### The biaxial strain in its plane required for a chosen band gap in WMoSe2S2 (single layer)

The task is to find the biaxial strain in its plane that puts the band gap of WMoSe2S2 (single layer) at 1.42 eV, with a tolerance of 0.02 eV. We calculate with PBE, using VASP 6.6.1. The available settings are 0, +0.75, +1.5 and +2.25 %. There are no runs at any other setting.

The first run is at 0 % and gives 1.48 eV. We started at one end of the settings and landed too high. So the search continues on the only side left, with +0.75 %, giving 1.43 eV. This lies within the tolerance of the target, and the search is done.